Question for this entry: which of the 12 crystals that contain arsenic reaches a volume per atom of 29.8 Å³ (within 0.7 Å³)? Each candidate gets its own MACE-MPA-0 calculation in MACE.

Known beforehand for all candidates: the mean atomic mass, as follows.

```
candidate      structure  mean atomic mass (u)
Al2In3As5           Imm2                  77.3
AlIn2Sb2As            Cm                  95.8
ScCo6AsP3          P-6m2                  51.5
GaAl3As4              Cm                  56.3
Ga3InAs4             R3m                  78.0
GaIn6SbAs6           R3m                  95.0
Ga12BiSb4AsP6         Cm                  74.7
BaCdAs2O7            P-1                  46.5
GaIn2Sb2As          Imm2                 103.0
CoNiSi2As2           R3m                  53.9
LiFeAs            P4/nmm                  45.9
RbMg4ScAs4          P2/m                  52.7
```

Among crystals that contain arsenic, a higher mean atomic mass has mostly gone with a larger volume per atom in earlier results, so I let that guide the choice.

I started with ScCo6AsP3 and got 11.9 Å³. The result is below the target, so I picked GaIn2Sb2As, with a higher mean atomic mass of 103.0 u. Result: 31.8 Å³. By a straight line through the last two points, the target lies at a mean atomic mass of about 97.8 u. Of the candidates left, AlIn2Sb2As is closest with 95.8 u. It gives 31.7 Å³. That is too high, so next is a crystal with a lower mean atomic mass: GaIn6SbAs6, at 95.0 u. It gives 29.7 Å³. This is within tolerance, so the search ends here after four runs.